The task was to find which of 12 crystals of three elements has a band gap of 4.3 eV, within 0.2 eV. The band gap was calculated for one candidate at a time with SCAN+rVV10 in VASP. The structures were not relaxed in these runs. They had been relaxed earlier with HSE06. The mean atomic mass of each candidate was already known and is listed below.

| candidate | structure | mean atomic mass (u) |
|---|---|---|
| LaLuSe3 | Pnma | 110 |
| LaBiO4 | C2/c | 69 |
| MgHgS2 | Cm | 72 |
| MgCN2 | P6_3/mmc | 16 |
| MgCN2 | R-3m | 16 |
| AgGaS2 | I-42d | 60 |
| CdSn5S6 | C2/m | 75 |
| Zn3Hg2Se5 | Imm2 | 99 |
| Mg2AsP7 | P1 | 34 |
| AlBN2 | R3m | 16 |
| Ca2PtO4 | Pbam | 48 |
| ZrZnN2 | P3m1 | 46 |

Among crystals of three elements, earlier data showed mean atomic mass and band gap mostly moving in opposite directions: a higher mean atomic mass usually meant a smaller band gap. Candidates were picked accordingly.

The first candidate was AgGaS2, with a band gap of 1.4 eV. The value was below the target. MgCN2 (P6_3/mmc) followed, with a lower mean atomic mass of 16 u, and yielded 4.3 eV. This crystal fulfilled the target, 4.3 eV, and the search ended after two runs.